The task is to find, among 10 crystals that contain indium, a crystal whose band gap is 1.19 eV within 0.09 eV. We use G0W0@PBE in VASP and calculate one candidate after the other. The atomic positions and cell shapes were relaxed with PBE first.

Each candidate comes with a known mean atomic mass, shown in this table.

```
candidate           mean atomic mass (u)
Al2GaInAsP3 (Pmm2)                 50.79
AlIn3As2P2 (Pm)                    72.90
Al3InAs2P2 (Pm)                    50.94
Ga2InN3 (P-3m1)                    49.38
AlGa2In3P6 (Pm)                    58.06
Al3InSb4 (P-43m)                   85.35
AlInO3 (Cc)                        37.96
Ga5InAs3P3 (P3m1)                  65.09
ScAlIn2N4 (P3m1)                   44.70
Al2InN3 (P-3m1)                    35.13
```

Earlier results for crystals that contain indium show that those with a higher mean atomic mass mostly have a smaller band gap. We use this to guide the choice.

Our first run is for Al3InAs2P2, which gives 1.66 eV.

Too high. Next is Ga5InAs3P3, whose mean atomic mass is higher, at 65.09 u. Its result is 1.21 eV.

This lies within the tolerance of the target, so we have found our crystal.